## ScInN2 (P3m1): biaxial strain in the (0001) plane required for a given transverse speed of sound

We look for the biaxial strain in the (0001) plane at which ScInN2 (P3m1) has a transverse speed of sound of 2.981 km/s, within 0.004 km/s. The runs use PBEsol in Quantum ESPRESSO 7.5. Runs can be carried out at -3, -2, -1 and 0 % and at no other setting.

The first run, at 0 %, gives 2.988 km/s. The first run used a setting at one end of the range, and its value was too high. Only settings on one side remain, so the next run uses -1 %. It gives 2.978 km/s. The tolerance is met, so no further run is needed. An exact value of 2.981 km/s corresponds, by interpolation, to about -0.70 %.